The pressure giving a band gap of 3.000 eV ± 0.040 eV for SnO2 (rutile) is sought. Runs are made with GLLB-SC in GPAW 26.7.0. The calculations used structures previously relaxed with PBEsol. Runs are possible only at the following settings: 0, 4, 8 and 12 GPa.

The search begins at 8 GPa, which gives 3.536 eV.

Above target. To learn the direction, 0 GPa is tried next: 3.023 eV.

This falls within the tolerance, so no further settings were tried.